The question was which of these 16 crystals of space group R3c reaches a formation energy of -2.589 eV/atom, give or take 0.090 eV/atom. I worked through them one by one with PBE in VASP.

The table below lists the mean nearest-neighbour distance of each candidate, which I took from earlier calculations.

| candidate | mean nearest-neighbour distance (Å) |
|---|---|
| TlNiO3 | 2.009 |
| Ag3AsSe3 | 2.506 |
| AlGaSe3 | 2.553 |
| KHgBr3 | 2.889 |
| TiVO3 | 1.978 |
| TaAgO3 | 2.082 |
| MgRuO3 | 1.999 |
| Zr3PC | 2.368 |
| Ag3PS3 | 2.282 |
| CrInO3 | 2.022 |
| TiRuO3 | 1.981 |
| ZnSnO3 | 2.034 |
| LaBiO3 | 2.296 |
| VInO3 | 2.032 |
| NaTaS3 | 2.413 |
| AlBiO3 | 1.984 |

From what we already know about crystals of space group R3c, a higher formation energy usually comes with a larger mean nearest-neighbour distance. That guided the next pick.

1. For Ag3PS3, my first calculation, I got -0.107 eV/atom.
2. That was too high. I tried TiVO3 next, with a mean nearest-neighbour distance of 1.978 Å, which is smaller, and found -2.645 eV/atom.

So this one fits, and I did not need to look further.